### Locating the target band gap in a screen of crystals of space group P31c

We look for a crystal among 8 crystals of space group P31c with a band gap of 2.18 eV, to within 0.10 eV. Each run covers one candidate, with PBEsol in VASP. Known volume per atom of the candidates, from earlier calculations:

\begin{tabular}{lr}
\hline
candidate & volume per atom (Å³) \\
\hline
Ge3As4 & 24.3 \\
KAlSnO4 & 17.4 \\
Sn3N4 & 16.9 \\
Zr3Si3N8 & 13.5 \\
Si3N4 & 10.5 \\
Si3Sb4 & 28.6 \\
Ge3N4 & 12.4 \\
Ge3P4 & 21.3 \\
\hline
\end{tabular}

The choice is guided by earlier results for crystals of space group P31c: there, a larger volume per atom mostly means a smaller band gap.

1. Starting with Sn3N4, we obtain a band gap of 0.29 eV.
2. Below target. The next candidate, Si3N4, has a smaller volume per atom of 10.5 Å³ and gives 4.54 eV.
3. A straight line through the last two results puts the target at a volume per atom of about 14.1 Å³. Of the remaining candidates, Zr3Si3N8 comes nearest (13.5 Å³) and gives 2.01 eV.
4. A straight line through the last two results meets the target at a volume per atom of about 13.3 Å³, so we calculate Ge3N4, the nearest remaining at 12.4 Å³, and get 2.24 eV.

This is the crystal that was looked for, and the search ends.